GeSnO3 (Amm2): which pressure gives a volume per atom of 13.32 Å³, to within 0.04 Å³? Calculations with PET-OMat-S in UPET should answer this. We are restricted to 0, 2.5, 5 and 7.5 GPa. Any other setting cannot be run.

Began at 0 GPa and got 13.92 Å³.

The result is too high, and pressure lowers the volume per atom. Moved to 5 GPa accordingly, which gives 13.33 Å³. 13.33 Å³ at 5 GPa meets the target of 13.32 Å³. Done in two runs.